We determine the biaxial strain in the (110) plane at which AlAs (zinc blende) has a mean nearest-neighbour distance of 2.4187 Å. The tolerance is 0.0020 Å. Calculations use PBE+D4 as implemented in VASP 6.6.1. Calculations are available only at -2.4, -1.6, -0.8 and 0 %.

The first run, at -0.8 %, gives 2.4417 Å. The result to date is too high. The next step follows from the fact that stretching a crystal usually moves its atoms apart. Setting -1.6 % gives 2.4297 Å. Fitting a straight line to the last two points gives roughly -2.33 %. The nearest setting we can use is -2.4 %. It returns 2.4184 Å. It matches 2.4187 Å within the tolerance. The search ends after three runs.

A complete list of runs, in order of execution, follows.

```
strain (%)  mean nearest-neighbour distance (Å)
-0.8                                     2.4417
-1.6                                     2.4297
-2.4                                     2.4184
```